The question is which of 13 crystals that contain selenium has a band gap of 4.12 eV, within 0.10 eV. I calculate the band gap with HSE06 in PySCF, one candidate at a time. These values use structures that I first relax with PBEsol. The mean atomic mass is known for all candidates, as listed below.

```json
[
  {"candidate": "Zn2HgTe2Se (P3m1)", "mean atomic mass (u)": 110.9},
  {"candidate": "HgPb3SeS3 (Pm)", "mean atomic mass (u)": 124.7},
  {"candidate": "HgSe (zinc blende)", "mean atomic mass (u)": 139.8},
  {"candidate": "ZnCdSe2 (P6_3mc)", "mean atomic mass (u)": 83.9},
  {"candidate": "Li2Se (antifluorite)", "mean atomic mass (u)": 31.0},
  {"candidate": "Ba4Te3Se (Pm-3m)", "mean atomic mass (u)": 126.4},
  {"candidate": "Ca2TeSe (P4/mmm)", "mean atomic mass (u)": 71.7},
  {"candidate": "Zn3TeSeS (Imm2)", "mean atomic mass (u)": 72.5},
  {"candidate": "LaAlSe3 (I-4m2)", "mean atomic mass (u)": 80.6},
  {"candidate": "Sn4TeSeS2 (Pm)", "mean atomic mass (u)": 93.2},
  {"candidate": "CdHgSeS (R3m)", "mean atomic mass (u)": 106.0},
  {"candidate": "Hg4SeS3 (P3m1)", "mean atomic mass (u)": 122.2},
  {"candidate": "ZnCdSe2 (P3m1)", "mean atomic mass (u)": 83.9}
]
```

Earlier results for crystals that contain selenium show that those with a higher mean atomic mass mostly have a smaller band gap, and I use that to guide the choice. My first calculation is for Hg4SeS3 and gives 0.00 eV. That is too low, so I take a crystal with a lower mean atomic mass next: Ca2TeSe, whose mean atomic mass is 71.7 u. It gives 2.51 eV. A straight line through the last two results puts the target at a mean atomic mass of about 39.3 u. Of the crystals left, Li2Se comes nearest (31.0 u), and it gives 4.19 eV. It falls within the tolerance, so this crystal is the one, found after three runs.